Target: a lattice parameter a of 12.41 Å ± 0.06 Å for GeSe2 (Fdd2), by adjusting the share of Se replaced by S. Calculations: PBEsol, the unnamed code. Runs are restricted to 0, 25, 41.7, 75 and 100 %, and no other settings can be requested.

At 100 %, the calculation gives 10.99 Å.

41.7 % is tried next and gives 12.20 Å. It was the only direction left, because the first run used an extreme setting and its value was too low.

The last two runs, joined by a straight line, point to about 32 %. The closest setting we can use is 25 %, giving 12.23 Å.

This moves toward the target without reaching it. Going on to 0 % gives 12.38 Å.

The result lies within the tolerance, and the search ends after four runs.